The question was which of 12 crystals that contain aluminium has an effective electron mass of 0.09 mₑ, within 0.01 mₑ. We calculated the effective electron mass for one candidate at a time with PBE in the unnamed code.

From earlier calculations we had the following values of minimum direct gap for the candidates.

| candidate | structure | minimum direct gap (eV) |
|---|---|---|
| AlGa4As5 | I-4m2 | 0.451 |
| AlGaO3 | R32 | 3.903 |
| Al3Ga2InN6 | P3m1 | 1.268 |
| AlAgSe2 | I-42d | 1.104 |
| LuAl3O6 | R3 | 4.970 |
| AlGaTeO6 | P-42_1m | 1.295 |
| Al3InO6 | R3 | 3.599 |
| AlN | wurtzite | 4.034 |
| LaAl2GaO6 | R3 | 3.821 |
| AlGa4In3P8 | Pm | 1.008 |
| SrHfAl2O6 | P4/mmm | 2.788 |
| LuAlO3 | R32 | 4.213 |

Earlier results had shown that, for crystals that contain aluminium, the minimum direct gap and effective electron mass mostly rise together, a larger minimum direct gap going with a larger effective electron mass. This informed the choice.

1. A first calculation for LuAl3O6 gave 0.38 mₑ.
2. This was too high, so a crystal with a smaller minimum direct gap came next: AlGaTeO6, whose minimum direct gap is 1.295 eV. It gave 0.28 mₑ.
3. Since the result was too high, we chose AlGa4As5, with a smaller minimum direct gap (0.451 eV). Its result was 0.03 mₑ.
4. A straight line through the last two results put the target at a minimum direct gap of about 0.654 eV. The nearest remaining candidate was AlGa4In3P8 (1.008 eV), which gave 0.09 mₑ.

It was within the tolerance, so this crystal was the one sought and the search stopped.